In2SbAs (P-4m2), mean nearest-neighbour distance. Want 2.67 Å, within 0.01 Å. Will scan pressure. PBE calculations in Quantum ESPRESSO. We can compute at 0, 2, 4 and 6 GPa and at no other settings.

At 2 GPa the value is 2.71 Å.
The result is too high. From physics, pressure usually brings the atoms closer together. So the search goes to 6 GPa. It gives 2.65 Å.
From a straight line through the last two results: about 4.7 GPa. Nearest setting, 4 GPa, gives 2.67 Å.
The result is within the tolerance. The search is finished after three runs.

The runs above, listed in order:

| pressure (GPa) | mean nearest-neighbour distance (Å) |
|---|---|
| 2 | 2.71 |
| 6 | 2.65 |
| 4 | 2.67 |